Question: at which pressure does the band gap of In5AsP4 (I-4) reach 0.612 eV, within 0.020 eV? We answer this with PBE+D3 calculations in SIESTA 5.4.2. Runs can be done at 0, 2, 4 and 6 GPa and nowhere else. Any answer has to come from one of these settings.

The search begins at 4 GPa, with a result of 0.784 eV. We are above the target. With one point the direction is unclear, so the next run is at 2 GPa. It yields 0.618 eV. This matches 0.612 eV within the tolerance. No further runs are needed.